Candidate search for a specified minimum direct gap among crystals that contain silicon

Among 12 crystals that contain silicon, a crystal with a minimum direct gap of 0.5 eV, within 0.1 eV, was sought. Candidates were calculated one after another using PBE in GPAW. These calculations started from structures that had already been relaxed with PBEsol. The candidates and their known mean atomic mass were as follows.

```
candidate           mean atomic mass (u)
ZrSiO4 (I4_1/amd)                     31
ZrSi3O8 (Cmmm)                        25
MgSiN2 (P-6m2)                        20
ZnCu2SiTe4 (I-42m)                    91
SiSn3O8 (C2/m)                        43
Si3PbO8 (C2)                          35
Si3SnO8 (P2/m)                        28
ZrSiGeN4 (Pm)                         35
Si3SnO8 (P3)                          28
HfSi3O8 (C2/m)                        33
SiGe (P-6m2)                          50
SiGe (zinc blende)                    50
```

The choice was guided by earlier results for crystals that contain silicon: in most of them, a higher mean atomic mass came with a smaller minimum direct gap. Si3SnO8 (P3) was calculated first and gave 3.5 eV. The value was too high. The search moved to a higher mean atomic mass with SiGe (P-6m2) (50 u), which gave 0.5 eV. This crystal was within the tolerance of the target, and the search ended after two runs.